At what biaxial strain in the (010) plane does the mean nearest-neighbour distance of Ga3InSb2As2 (Amm2) reach 2.625 Å, to within 0.002 Å? In this example we answer that question with PET-OMat-S calculations in UPET. Runs are possible at 0, +1.5, +3 and +4.5 %, and at no other settings in between or beyond these.

At +1.5 %, the first run comes out at 2.611 Å.

With the value currently too low, we can use the fact that stretching a crystal usually moves its atoms apart. This points us to +3 %, which gives 2.626 Å.

This is near enough to 2.625 Å, so we stop after two runs.

Interpolating between the runs we have made, exactly 2.625 Å corresponds to about +2.90 %.